Selection from crystals of three elements by band gap

Among 10 crystals of three elements, a band gap of 3.6 eV (tolerance 0.1 eV) is sought. Each candidate is calculated in turn with LDA+U using SIESTA. The crystal structures had been relaxed beforehand with PBEsol.

The table below lists the mean atomic mass already known for each candidate.

```
candidate	structure	mean atomic mass (u)
ZrTiO4	R-3m	33.8
NaMnF3	cubic perovskite	27.0
HfGeO4	Pmn2_1	52.5
BaMnO3	P6_3mc	48.1
MgTiO3	C2/c	24.0
ZrTiO4	Pmma	33.8
MgSiO3	C2/c	20.1
MgSiO3	R32	20.1
HfTiO4	P2_1	48.4
TaSbO5	I4mm	54.7
```

Earlier results for crystals of three elements show that those with a higher mean atomic mass mostly have a smaller band gap. This guides the choice. First calculated: ZrTiO4 (Pmma), at 2.5 eV. To bring the value up, MgSiO3 (C2/c) is taken next, with a lower mean atomic mass of 20.1 u. It gives 4.6 eV. The straight line through the last two results reaches the target at a mean atomic mass of about 26.6 u, and NaMnF3 (27.0 u) is closest among those left. It gives 2.4 eV. A straight line through the last two results puts the target at a mean atomic mass of about 23.2 u. Of the remaining candidates, MgTiO3 comes nearest, with 24.0 u. It gives 3.7 eV. This crystal meets the criterion, so no further candidates are checked.